# Setting the volume per atom of In2TeS (R-3m) by pressure

Calculations with PBEsol in GPAW are used to locate the pressure at which the volume per atom of In2TeS (R-3m) equals 24.638 Å³ to within 0.040 Å³. Runs are available only at 0, 0.5, 1 and 1.5 GPa.

We begin at 0 GPa and obtain 25.135 Å³.
Because pressure lowers the volume per atom, a value that is too high calls for a move toward 0.5 GPa. That run gives 24.919 Å³.
A linear estimate from the last two runs puts the target near 1.15 GPa. The closest setting available is 1 GPa, and it yields 24.714 Å³.
The last step went the right way but not far enough, so the next run is at 1.5 GPa. It gives 24.520 Å³.
The search ends without a match. Results for 1 GPa and 1.5 GPa, adjacent settings, lie on either side of 24.638 Å³, both outside the tolerance. The nearest is 1 GPa at 24.714 Å³. Interpolating linearly gives about 1.20 GPa.